Using GFN1-xTB in tblite, I look for the strain along [1-100] under uniaxial stress at which the band gap of WMoSe2S2 (P-6m2) equals 1.299 eV, within 0.009 eV. Runs are available at -0.75, 0, +0.75 and +1.5 % and at no other setting.

My first run, at 0 %, gives 1.354 eV. Since the result is too high and one run shows no direction, I add a run at −0.75 %. It gives 1.415 eV. A straight line through the last two runs reaches the target at about +0.68 %. The nearest setting available is +0.75 %, and it gives 1.294 eV. That is close enough to 1.299 eV, and the search ends.